The aim of this part of the work was to locate the pressure for which the lattice parameter b of Si2GeSnO8 (Pm) equals 2.9028 Å within a tolerance of 0.0010 Å. The calculations were carried out with rigid-ion Morse in LAMMPS. Since runs are possible only at 0, 2.5, 5 and 7.5 GPa, the answer is restricted to these values.

We began at 2.5 GPa, where the calculation yields 2.9196 Å. It is known that pressure usually shortens the lattice parameters. As the current result was too high, this pointed to 5 GPa as the next setting, and the run there gave 2.9110 Å.

A straight line through the last two results reaches the target at about 7.4 GPa. The nearest available setting is 7.5 GPa, which gives 2.9024 Å. The result is thus within the tolerance, and the search concluded after three runs in total.